Runs at different values of the biaxial strain in the (0001) plane were performed with PET-OMat-S+D3(BJ) in UPET 0.3.1 in order to bring the mean nearest-neighbour distance of AlIn3As3P (R3m) to 2.5479 Å, within 0.0010 Å. Only the settings -0.75, 0, +0.75 and +1.5 % could be sampled in the runs.

The first calculation, at 0 %, gives 2.5375 Å. It is known that stretching a crystal usually moves its atoms apart. With the value so far too low, +1.5 % was therefore calculated next, giving 2.5507 Å.

The target is bracketed by the runs at 0 % and +1.5 %. A calculation at +0.75 %, between the two, gives 2.5439 Å. Neither +0.75 % nor +1.5 % gives a result within the tolerance of the target, although these neighbouring settings bracket 2.5479 Å. The closest result is that of +1.5 %, 2.5507 Å. By linear interpolation, the target would be reached at about +1.19 %.